### The transverse speed of sound across crystals of two elements and the search for a target value

The question: which of 14 crystals of two elements has a transverse speed of sound of 7.313 km/s, within 0.100 km/s? The transverse speed of sound is calculated with LDA in SIESTA, one candidate at a time. We already know the mean atomic mass of every candidate. It is listed below:

```
candidate             mean atomic mass (u)
BP (zinc blende)                      20.9
RuO2 (Pa-3)                           44.4
Au2Pb (cubic Laves)                  200.4
InAs (rock salt)                      94.9
GeO2 (Pa-3)                           34.9
PtTe2 (CdI2 type)                    150.1
InNi (CsCl type)                      86.8
SiSn (P6_3mc)                         73.4
ScSi3 (Cu3Au type)                    32.3
Zn2Si (antifluorite)                  52.9
GeSe (NiAs type)                      75.8
GeSe (rock salt)                      75.8
Fe3Sn (Cu3Au type)                    71.6
Mg2Pd (antifluorite)                  51.7
```

For crystals of two elements, mean atomic mass and transverse speed of sound tend to move in opposite directions. A higher mean atomic mass mostly means a lower transverse speed of sound. This trend steers the search. Starting with SiSn, we obtain 2.955 km/s. Below the target, so we move to a lower mean atomic mass. BP (20.9 u) yields 7.326 km/s. This is the crystal we wanted. No further candidates are needed.